To find the biaxial strain in the (100) plane at which the volume per atom of Al5InN6 (Cm) is 11.326 Å³, within 0.020 Å³, I ran a series of calculations with CHGNet 0.3.0 in the chgnet package. Runs are possible only at -1.2, 0, +1.2 and +2.4 %, so that is the set of settings to choose from.

I started at 0 % and got 11.466 Å³. The value so far was too high, and since stretching a crystal usually gives it more volume, the next setting had to lie on the side that corrects this. I chose -1.2 %, which gave 11.333 Å³. Since this lies within the tolerance, the search was complete after two runs.